Calculations with LDA, performed in FLEUR, are used to determine the biaxial strain in the (0001) plane at which BN (P6_3/mmc) attains a minimum direct gap of 3.49 eV, to within 0.01 eV. Relaxation of the crystal structures was carried out in advance with rev-vdW-DF2. The set of settings at which calculations were possible is limited to -3, -2, -1 and 0 %.

At 0 %, the initial run yields 3.41 eV. A value that is too low at an extreme setting leaves only one direction open. Accordingly, -2 % was examined next, and it gave 3.57 eV.

Drawing a straight line through the two most recent results suggests about -1.0 %. The run is therefore made at -1 %, the nearest available setting, and yields 3.49 eV. The target is thus reached within the tolerance, and the search ends here.